Using SevenNet 0.13.0 with SevenNet-l3i5, candidates from 10 crystals that contain arsenic are calculated one by one until one has a longitudinal speed of sound of 4.776 km/s within 0.100 km/s.

From earlier calculations, each candidate has a known volume per atom:

| candidate | volume per atom (Å³) |
|---|---|
| Sc2AsPO8 (I-4m2) | 11.44 |
| GaInAs2 (P3m1) | 26.78 |
| TaWMoAsP2 (Cm) | 15.73 |
| AlGa4SbAsP3 (Cm) | 22.93 |
| Al7SbAs2P4 (Cm) | 22.71 |
| Al4AsP3 (R3m) | 21.40 |
| GaCo2As (P2_1) | 12.61 |
| Al2In3As3P2 (Cm) | 25.91 |
| Al2SbAs (P-4m2) | 27.23 |
| Al3As3N8 (Pm) | 12.06 |

Among crystals that contain arsenic, earlier results show that a larger volume per atom mostly goes with a lower longitudinal speed of sound, and the choice follows this. A first calculation, for Al3As3N8, returns 7.827 km/s. Too high. Turning to a larger volume per atom, the next candidate is Al2In3As3P2 (25.91 Å³), which gives 4.769 km/s. Al2In3As3P2 meets the target of 4.776 km/s with 4.769 km/s, after two runs.